**Selecting one of the films that contain molybdenum by its surface energy**

Calculations with PET-OMat-S in UPET 0.3.1 were made one candidate at a time to find which of 10 films that contain molybdenum had a surface energy of 2.92 J/m², with a tolerance of 0.07 J/m².

Values of the mean nearest-neighbour distance, known for each candidate from earlier work, are given in the table below.

```json
[
  {"candidate": "Mo5As4(110)", "crystal structure": "I4/m", "film": "13.5 Å", "mean nearest-neighbour distance (Å)": 2.53},
  {"candidate": "MoSi2C3(010)", "crystal structure": "Imm2", "film": "4.8 Å", "mean nearest-neighbour distance (Å)": 1.82},
  {"candidate": "Nb2W3Mo2(100)", "crystal structure": "C2/m", "film": "9.9 Å", "mean nearest-neighbour distance (Å)": 2.70},
  {"candidate": "NbWMo2(010)", "crystal structure": "Cmmm", "film": "4.5 Å", "mean nearest-neighbour distance (Å)": 2.59},
  {"candidate": "MnMo(100)", "crystal structure": "Cmmm", "film": "9.3 Å", "mean nearest-neighbour distance (Å)": 2.52},
  {"candidate": "Hf2Mo2CN(100)", "crystal structure": "Cmmm", "film": "13.9 Å", "mean nearest-neighbour distance (Å)": 2.13},
  {"candidate": "FeMoSi2(001)", "crystal structure": "P2_1", "film": "4.7 Å", "mean nearest-neighbour distance (Å)": 2.39},
  {"candidate": "IrMo(110)", "crystal structure": "Pmma", "film": "4.7 Å", "mean nearest-neighbour distance (Å)": 2.58},
  {"candidate": "MoB2(10-11)", "crystal structure": "P6/mmm", "film": "6.1 Å", "mean nearest-neighbour distance (Å)": 1.90},
  {"candidate": "Nb2MoSi6(001)", "crystal structure": "C222", "film": "6.5 Å", "mean nearest-neighbour distance (Å)": 2.57}
]
```

For films that contain molybdenum, earlier work had found that the surface energy tended to be higher when the mean nearest-neighbour distance was larger. This served as a guide in choosing candidates.

Starting with Hf2Mo2CN(100), the calculation gave 1.72 J/m².

Since the result was too low, the search moved to NbWMo2(010), a crystal with a larger mean nearest-neighbour distance of 2.59 Å. Its value was 2.65 J/m².

This was too low, so a crystal with a larger mean nearest-neighbour distance was taken next: Nb2W3Mo2(100), whose mean nearest-neighbour distance was 2.70 Å. It gave 2.95 J/m².

It was thus the crystal that had been looked for, with a result matching the target of 2.92 J/m².